# Finding the share of In replaced by Al at which In6SbAs4P (Cm) reaches a chosen estimated Vickers hardness

Using the unnamed code and PBEsol, we look for the share of In replaced by Al at which the calculated estimated Vickers hardness of In6SbAs4P (Cm) equals 4.41 GPa, allowing a deviation of 0.09 GPa. Keep in mind that runs are available only at 0, 33.3, 50, 83.3 and 100 %, so the answer has to be one of these values.

At 83.3 %, where we start, the calculation gives 5.28 GPa.

The value lies above the target. Since one run does not show the direction, we try 100 % next, which gives 5.59 GPa.

If we draw a straight line through the two most recent results, it meets the target near 36 %. We therefore run at 33.3 %, the closest setting we can use, and get 4.43 GPa.

The result is within the accepted tolerance, so we can stop.